# The electron affinity of PbO (P4/nmm) as a function of the number of layers

The target is an electron affinity of 2.959 eV for PbO (P4/nmm), with a tolerance of 0.030 eV. The setting to be varied is the number of layers. All runs use rVV10 in the unnamed plane-wave code. Only the settings 1, 2, 3 and 4 layers can be computed. Values between them are not available.

The first setting is 2 layers. It gives 2.574 eV. The result lies too low. A single run cannot tell us the direction. A second run at 3 layers gives 2.834 eV. The last step went the right way, but not far enough. The next run is at 4 layers, further on. It gives 2.946 eV. This is within the tolerance. No further run is needed.